The film height of BiSb3Te5Se (single layer) should come to 7.375 Å, within 0.005 Å. The question is which strain along the line at right angles to a shortest lattice vector under uniaxial stress achieves this, and MACE-MPA-0 calculations in MACE 0.3.16 settle it. Runs were possible at a fixed set of values, namely 0, +1, +2 and +4 %.

At 0 %, the first calculation yields 7.406 Å. The first run sat at one end of the range of settings, and its result came out too high. That leaves settings on one side only. The next run, at +2 %, gives 7.350 Å.

The last two runs define a straight line. It hits the target at roughly +1.1 %. At +1 %, the nearest setting, the value is 7.378 Å. The value falls within the tolerance. With three runs, the search is complete.